# Y2InN3 (P-3m1): pressure required for a target electronic permittivity

At which pressure does the electronic permittivity of Y2InN3 (P-3m1) come to 7.85, within 0.01? This is determined with r2SCAN in the unnamed code. The accessible settings are limited to 0, 5, 10 and 15 GPa.

The calculation at 0 GPa comes first and gives 7.96.

The first run used an extreme setting and gave a value above the target, so only settings on one side remain. The next is 10 GPa, which gives 7.85. The result matches the target of 7.85 within tolerance, and no further runs are needed.